**Finding the biaxial strain in the (0001) plane that gives Si2GeSnC2 (P3m1) a chosen density**

For Si2GeSnC2 (P3m1), the question is which biaxial strain in the (0001) plane brings the density to 4.652 g/cm³ within 0.008 g/cm³. Calculations with PET-OMat-S in UPET 0.3.1 were used to find out. In practice, runs were possible at the following settings and no others: 0, +0.75, +1.5 and +2.25 %.

At +2.25 %, the first calculation gives 4.598 g/cm³. It is known that stretching a crystal usually lowers its density. As the result up to this point was too low, this pointed towards +0.75 %, which gave 4.706 g/cm³. The last two runs, joined by a straight line, point to about +1.50 %. At +1.5 %, the closest setting to that, the value is 4.652 g/cm³. As this falls within the tolerance, no further runs were needed.